Among 12 crystals that contain titanium, a crystal with a formation energy of -0.2917 eV/atom, within 0.0500 eV/atom, is sought. The candidates are calculated individually with PET-OMat-S in UPET.

For each candidate, the mean nearest-neighbour distance has already been calculated. These values are as follows.

```
candidate          mean nearest-neighbour distance (Å)
TiAl2CoNi2 (Amm2)                                2.444
TiNb2N3 (P2/m)                                   2.167
Zr2TiNbN2 (Amm2)                                 2.164
TiNi (Cmcm)                                      2.545
TiRuWC (P6_3mc)                                  2.266
Hf2TiVN4 (P4mm)                                  2.087
ZrHfTiCN2 (Amm2)                                 2.223
TiVWN3 (Imm2)                                    2.066
TiTa4Al18W (Cmmm)                                2.707
TiVCN (P4/mmm)                                   2.085
CaTi2S4 (Imma)                                   2.415
ScTi3N4 (Pm-3m)                                  2.156
```

Among crystals that contain titanium, a larger mean nearest-neighbour distance has in earlier results mostly gone together with a higher formation energy. The search makes use of this tendency.

The first candidate is TiVWN3, with a formation energy of -0.9261 eV/atom. Since the value falls short of the target, the next candidate has a larger mean nearest-neighbour distance. This is ZrHfTiCN2 (2.223 Å), which yields -1.5096 eV/atom. The value for ZrHfTiCN2 runs counter to the rule of thumb, moving away from the target. Mean nearest-neighbour distance is therefore not the sole guide, and further candidates are considered. Since the value falls short of the target, the next candidate has a larger mean nearest-neighbour distance. This is TiTa4Al18W (2.707 Å), which yields -0.3044 eV/atom. With this result inside the tolerance, the crystal is identified and the search stops.